For Cu2AgSn (R-3m), the pressure is sought at which the lattice parameter c equals 21.634 Å within 0.020 Å. All runs use r2SCAN in VASP. Runs exist for 0, 1.5, 3 and 4.5 GPa only.

A first calculation at 0 GPa returns 21.878 Å. The value so far is too high. Since pressure usually shortens the lattice parameters, the next setting is 1.5 GPa, on the side this points to. It gives 21.778 Å.

The last two runs, joined by a straight line, point to roughly 3.7 GPa. 3 GPa is the closest setting available and yields 21.685 Å. On a straight line through the previous two results the target falls at about 3.8 GPa. Running at 4.5 GPa, the nearest setting, gives 21.598 Å. Between 3 GPa and 4.5 GPa, which are neighbours among the available settings, the result passes through 21.634 Å, yet neither run lands within the tolerance. The search ends with 4.5 GPa as the closest, at 21.598 Å. Interpolating linearly gives about 3.9 GPa.